Search for the pressure that gives BeSe (zinc blende) a target mean nearest-neighbour distance

At which pressure does BeSe (zinc blende) have a mean nearest-neighbour distance of 2.16 Å? A deviation of up to 0.01 Å is accepted. The search uses MACE-MPA-0+D3(BJ) calculations run in MACE 0.3.16. No runs can be made at settings other than 0, 5, 10 and 20 GPa.

The first setting is 0 GPa. It yields 2.23 Å. The current value is too high. It is known that pressure usually brings the atoms closer together. The next setting is chosen on that basis. The run uses 10 GPa. It gives 2.16 Å. The tolerance is met. The search concludes with two runs in total.